Question: which of 8 crystals of two elements has a density of 7.6 g/cm³, within 0.2 g/cm³? The density is calculated one candidate at a time with LDA in GPAW.

Each candidate's mean atomic mass is known in advance, as follows:

| candidate | mean atomic mass (u) |
|---|---|
| TaS2 (CdI2 type) | 81.69 |
| HfTe2 (CdI2 type) | 144.56 |
| TiO2 (P4_2/mnm) | 26.62 |
| CoO (WC type) | 37.47 |
| Ag2O (Pn-3m) | 77.25 |
| CaO (rock salt) | 28.04 |
| PbO (P4/nmm) | 111.60 |
| ZnSe (zinc blende) | 72.18 |

In earlier results for crystals of two elements, mean atomic mass and density mostly rise together: a higher mean atomic mass goes with a higher density. The next candidate is chosen on that basis.

1. First candidate: PbO, density 9.8 g/cm³.
2. Too high. ZnSe, whose mean atomic mass is 72.18 u, is lower in mean atomic mass and gives 5.6 g/cm³.
3. Linear estimate: target near mean atomic mass 90.95 u. TaS2, at 81.69 u, is closest among those left and gives 7.6 g/cm³.

That is within the tolerance around the target of 7.6 g/cm³, so this crystal is the answer. The search took three runs.